Out of 12 crystals of three elements, the aim was to find one with a density of 7.60 g/cm³, allowing 0.20 g/cm³. Candidates were calculated one after another with PET-OMat-S in UPET.

Before any runs were made, the mean atomic mass of every candidate was available, and the table listed it.

\begin{tabular}{lrr}
\hline
candidate & structure & mean atomic mass (u) \\
\hline
KSrH3 & cubic perovskite & 25.9 \\
TmInAg2 & Heusler & 124.9 \\
Zn3Al2Pd3 & Pmm2 & 71.2 \\
NbV3O8 & P2/m & 31.1 \\
Cu7AgO4 & C2/m & 51.4 \\
ScCoSi & Fmmm & 44.0 \\
HfVO4 & P2\_1/c & 48.9 \\
MnFeNi & Fmm2 & 56.5 \\
Cu12Sn3Sb & Pmm2 & 77.5 \\
Nb3Co7W3 & R3m & 95.6 \\
PrNi2Si3 & P6/mmm & 57.1 \\
SiPbC2 & P6\_3mc & 64.8 \\
\hline
\end{tabular}

Among crystals of three elements, earlier results showed that the density was mostly higher where the mean atomic mass was higher. The search followed this trend.

1. We began with Cu7AgO4 and obtained 6.20 g/cm³.
2. Since the value was below the target, the search moved to a higher mean atomic mass with SiPbC2, at 64.8 u, which gave 7.48 g/cm³.

With the value inside the tolerance around the target of 7.60 g/cm³, this crystal was the answer, found after two runs.